The question is which of 14 crystals that contain zinc reaches an elastic constant C44 of 59.3 GPa, with a tolerance of 2.0 GPa. PBE calculations in VASP 6.6.1 test one candidate at a time. Earlier calculations give the volume per atom of each candidate, as listed below.

```
candidate           volume per atom (Å³)
MgZnO2 (I-42d)                    12.272
Ca3ZnO4 (P-6m2)                   15.658
ZnHgS2 (P6_3mc)                   23.409
ZnCdTe2 (I-42d)                   32.684
ZnBe3Se3S (R3m)                   18.073
Zn6Te2Se3S (P3m1)                 24.930
Zn2TeSe (P3m1)                    26.558
Mg2ZnHgTe4 (R3m)                  33.785
ZrZn3 (Cu3Au type)                16.895
ZnHgTeS (P-4m2)                   28.007
ZnGeCl6 (R-3)                     22.704
ZnHgS2 (R3m)                      23.418
Zn5CdSe2S4 (P3m1)                 22.237
CdZnS2 (P3m1)                     23.060
```

Among crystals that contain zinc, a larger volume per atom mostly goes with a lower elastic constant C44, according to earlier results. The choice of candidate follows this.

Calculated first, CdZnS2 gives an elastic constant C44 of 19.3 GPa.

Since the value is too low, MgZnO2 follows, with its smaller volume per atom of 12.272 Å³. The result is 71.4 GPa.

The last two results, joined by a straight line, suggest a volume per atom of about 14.777 Å³. Among the remaining crystals, Ca3ZnO4 at 15.658 Å³ is closest. It gives 59.3 GPa.

It is therefore the crystal that was sought, and no further candidates need checking.